### Adjustment of biaxial strain in the (001) plane to reach a target mean nearest-neighbour distance in HfSiC2 (P-4m2)

To establish the biaxial strain in the (001) plane that gives HfSiC2 (P-4m2) a mean nearest-neighbour distance of 2.0181 Å, within 0.0009 Å, a series of PW91 calculations is run in VASP 6.6.1. Calculations are available only at -0.75, 0, +0.75 and +1.5 %.

At -0.75 %, the starting point, the calculation gives 1.9991 Å.

So far the result is too low. It is known that stretching a crystal usually moves its atoms apart. The search therefore moves to +0.75 %, and the result there is 2.0119 Å.

A straight line through the last two runs reaches the target at about +1.48 %. The nearest available setting lies at +1.5 %, where the result is 2.0179 Å.

With this result inside the tolerance, the search is complete after three runs.